Question: at which pressure does the lattice parameter c of MgCdSn2O6 (R3) reach 13.85 Å, within 0.04 Å? The answer is obtained from PBE calculations in GPAW. Calculations are available only at 0, 4, 8 and 16 GPa.

The first run, at 0 GPa, gives 14.62 Å. It is known that pressure usually shortens the lattice parameters. As the value so far is too high, the search continued with 8 GPa. The result was 14.20 Å. A straight line through the last two runs reaches the target at about 14.7 GPa. The nearest available setting is 16 GPa, which gives 13.83 Å. This meets the target within the tolerance. No further runs were made.